Which of 9 crystals of space group P-3m1 has a linear thermal expansion coefficient at 300 K of 8.3 ×10⁻⁶/K, within 0.4 ×10⁻⁶/K? The linear thermal expansion coefficient at 300 K is calculated with PBEsol in VASP 6.6.1, one candidate at a time.

Each candidate has a Debye temperature from earlier calculations. These are listed below.

| candidate | elastic Debye temperature (K) |
|---|---|
| CdPb2Se3 | 193.24 |
| Al3Cu2 | 441.77 |
| Sc2AlN3 | 916.33 |
| Y3InAg2 | 224.44 |
| CdPb2S3 | 221.55 |
| CdPb2Te3 | 164.25 |
| WMoC2 | 675.90 |
| BaCd2P2 | 280.79 |
| BeAl2Rh3 | 542.31 |

Previous results on crystals of space group P-3m1 indicate that the linear thermal expansion coefficient at 300 K is mostly smaller when the Debye temperature is higher. This trend directs the search. Run 1: CdPb2Se3, with a linear thermal expansion coefficient at 300 K of 18.5 ×10⁻⁶/K. The result exceeds the target. Next comes WMoC2, whose Debye temperature is higher at 675.90 K. Result: 4.8 ×10⁻⁶/K. Fitting a straight line to the last two points places the target near a Debye temperature of 552.59 K. BeAl2Rh3, with 542.31 K, is nearest among those left and yields 8.4 ×10⁻⁶/K. This matches 8.3 ×10⁻⁶/K within the tolerance. The search ends here.